Biaxial strain in the (001) plane and the effective electron mass of La2Ti2O7 (Cmc2_1)

The biaxial strain in the (001) plane is sought at which the effective electron mass of La2Ti2O7 (Cmc2_1) comes to 1.528 mₑ, to within 0.020 mₑ. Runs use r2SCAN with VASP. The answer is limited to the computed settings, which are 0, +1, +2 and +3 %.

First run: 0 %, giving 1.566 mₑ. Because the first run, at the end of the range, gave too high a value, all remaining candidates lie on one side. The next is +2 %, with a result of 1.420 mₑ.

Runs at 0 % and +2 % bracket the target. A run at +1 % gives 1.477 mₑ. The search ends without a setting that satisfies the tolerance. The results for the neighbours 0 % and +1 % lie on either side of 1.528 mₑ. The better of the two is 0 %, at 1.566 mₑ. Linear interpolation between them suggests a setting of about +0.4 %.

In the following table, the runs are listed in the order in which they were carried out.

| strain (%) | electron mass (mₑ) |
|---|---|
| 0 | 1.566 |
| 2 | 1.420 |
| 1 | 1.477 |